Calculations with LDA, carried out in VASP, were used to determine the thickness of a film with (001) faces at which the electron affinity of RbCl (rock salt) equals 1.684 eV within 0.006 eV. The geometries used here were obtained from an earlier relaxation with r2SCAN. The search is restricted to the computed settings, namely 6.7, 10, 13.4 and 16.7 Å.

The run at 6.7 Å, the first of the series, gives 1.615 eV.

A value that is too low at the outermost setting leaves only one direction open. This was the outcome of the first run, and the search continued with 10 Å, which gave 1.687 eV.

This value lies within the tolerance of the target, and the search stops after two runs.